**A search over the biaxial strain in the (010) plane for a given volume per atom of BaBiO3 (C2/m)**

For BaBiO3 (C2/m), the question was which biaxial strain in the (010) plane would bring the volume per atom to 15.952 Å³, within 0.050 Å³. Runs with PBEsol in VASP were made to settle it. Runs could be carried out only at -2.4, -1.2, 0, +1.2 and +2.4 %, so the search was restricted to these settings.

We began at -1.2 % and obtained 16.154 Å³.

Given a value that was too high, and given that stretching a crystal usually gives it more volume, the search moved to -2.4 %. The calculation returned 15.927 Å³.

The value was within the tolerance of the target, which ended the search.